The aim was to find the share of Hf replaced by Zr that brings the volume per atom of HfO2 (Pca2_1) to 11.220 Å³, within a tolerance of 0.010 Å³, on the basis of r2SCAN calculations carried out in the unnamed plane-wave code. Runs can be carried out only at 0, 25, 50, 75 and 100 %, with no intermediate settings.

We began at 75 %, which yields 11.326 Å³. This exceeds the target, so a second run at 25 % was needed to see which way to proceed, and it gives 11.193 Å³.

With the target bracketed by the runs at 25 % and 75 %, the intermediate setting 50 % was tried next and yields 11.260 Å³. The search ends without a setting inside the tolerance. The neighbouring settings 25 % and 50 % give results on either side of 11.220 Å³, and of these, 25 % is the closer, with 11.193 Å³. Linear interpolation between the two gives about 35 % for the target.